The question was which of 12 crystals that contain tantalum has a mean nearest-neighbour distance of 1.87 Å, to within 0.03 Å. I calculated the mean nearest-neighbour distance for one candidate at a time with PET-OMat-S in UPET.

Here are the candidates with their mean atomic mass, which we already know:

| candidate | mean atomic mass (u) |
|---|---|
| Ta2N3 (P-3m1) | 81 |
| Ta5NbPtIr (Pmm2) | 173 |
| TaSiGe2 (P3m1) | 89 |
| Ta2Cu5Rh (Amm2) | 98 |
| Ta5Mo3 (P4/mmm) | 149 |
| Ta3NbN2 (P3m1) | 111 |
| TaN (wurtzite) | 97 |
| Zr2HfTaFe8 (P3m1) | 82 |
| TaRu (P4/mmm) | 141 |
| TaAl2Pt (I4/mmm) | 107 |
| TiTaCuRu (P4mm) | 98 |
| TaCu (CsCl type) | 122 |

I chose candidates with one trend in mind: in earlier results for crystals that contain tantalum, those with a higher mean atomic mass tend to have a larger mean nearest-neighbour distance.

I started with TaRu, which came out at 2.76 Å. With the result too high, I turned to Zr2HfTaFe8, which has a lower mean atomic mass (82 u), and obtained 2.58 Å. Being above the target, this pointed towards a lower mean atomic mass, so I took Ta2N3 next, with a mean atomic mass of 81 u, and got 1.86 Å. This crystal fits the target, so no further candidates needed checking.